Matching a bulk modulus within crystals that contain indium

This search goes through 14 crystals that contain indium until one reaches a bulk modulus of 61 GPa within 6 GPa. Calculations use PET-OMAD-S in UPET, one candidate at a time.

The volume per atom of each candidate is known from earlier calculations:

```
candidate    structure  volume per atom (Å³)
AlGaIn6P8           Pm                24.091
In2Sb2Te5Se         Cm                29.617
AlIn2Sb3          P3m1                32.664
AlGaInSb3           P1                30.591
InAgAu2           P3m1                18.177
AlGa3InN5           P1                11.927
AlIn2P3           P3m1                23.674
Al3InN4             Pm                11.625
InCuAg2           P3m1                16.877
In4SbAs3         P-43m                29.794
Al3InSb4         P-4m2                30.395
Al4GaIn2BN8         Cm                11.111
GaIn4BAs6           Cm                24.507
Sc2AlInN4       P4/mmm                10.956
```

Previous results for crystals that contain indium show volume per atom and bulk modulus moving in opposite directions in most cases, with a larger volume per atom usually paired with a lower bulk modulus. This guides the selection. The search begins with AlGaIn6P8, whose bulk modulus is 69 GPa. Above the target, so the search turns to a larger volume per atom. GaIn4BAs6, at 24.507 Å³, yields 61 GPa. This crystal matches the target of 61 GPa, and the search ends after two runs.